At which pressure does the lattice parameter c of InBSbAs (R3m) reach 25.67 Å? We allow a tolerance of 0.03 Å and find the answer with PBEsol calculations in Quantum ESPRESSO. Before we look for an answer, keep in mind that calculations can only be run at a fixed set of settings, namely 0, 1, 2 and 3 GPa.

The first run, at 2 GPa, gives 25.82 Å.

The value so far is too high. We know that pressure usually shortens the lattice parameters, so the next setting should lie on the side this points to. We try 3 GPa, which gives 25.66 Å. This is within the tolerance, so we stop. In total the search needed two runs.